The search concerns 13 films with (001) faces. The aim is to find one with an ionisation energy of 3.784 eV ± 0.200 eV, calculating the candidates one at a time with r2SCAN in the unnamed plane-wave code. Values of the band gap from earlier calculations are given below for all candidates.

```
candidate        crystal structure              film  band gap (eV)
In2MoO6(001)              P4_2/mnm            14.4 Å           1.62
Ca2VN3(001)                   C2/c             5.7 Å           1.87
YSc2N3(001)                   Cmcm             7.0 Å           0.76
Bi2SO2(001)                   Pnnm             9.5 Å           0.84
Si(001)                       Cmcm  12.7 Å, H-capped           0.77
SiO2(001)                   rutile             5.3 Å           5.14
LiNbO3(001)                   C2/c            14.7 Å           3.19
Ag2SO3(001)                 P2_1/c             9.4 Å           2.92
BaTiS4(001)                   C2/c            13.9 Å           1.57
HfTiO4(001)                   P2/c            10.2 Å           3.22
Zn2CuAs2O8(001)                P-1            18.8 Å           1.58
CaC2(001)                   I4/mmm             6.3 Å           2.54
ThGeO4(001)                 I4_1/a            11.5 Å           4.52
```

Previous results for films with (001) faces relate the two properties. Those with a larger band gap mostly have a higher ionisation energy, and this directs the choice. Starting with HfTiO4(001), the result is 7.076 eV. The result exceeds the target. The next candidate should have a smaller band gap, and YSc2N3(001), at 0.76 eV, is chosen. It yields 3.407 eV. A linear estimate places the target at a band gap of about 1.01 eV. Among those not yet calculated, Bi2SO2(001) comes closest with 0.84 eV. It yields 4.869 eV. A value above the target calls for a smaller band gap. The choice is Si(001), whose band gap is 0.77 eV, and its result is 4.524 eV. The search ends without a match. From the results so far and the rule guiding the search, the wanted crystal should have a band gap between 0.76 eV and 0.77 eV. None of the untried candidates falls in that interval. The closest result was that of YSc2N3(001), at 3.407 eV.